The objective was a density of 8.56 g/cm³ (tolerance 0.02 g/cm³) for NbFeSb (half-Heusler), adjusted through the share of Sb replaced by As. Runs were done in VASP 6.6.1 with PBEsol. No runs could be made outside the settings 0, 25, 50, 75 and 100 %.

The search started at 0 %, which gave 8.80 g/cm³. The initial setting was at one end of the range, and the result was too high. All remaining candidates lay on one side of it. The next run used 25 % and gave 8.68 g/cm³. A straight line through the last two runs reached the target at about 50 %. The nearest available setting was 50 %, which gave 8.56 g/cm³. This satisfied the target value, 8.56 g/cm³, within the tolerance. The search was stopped after three runs.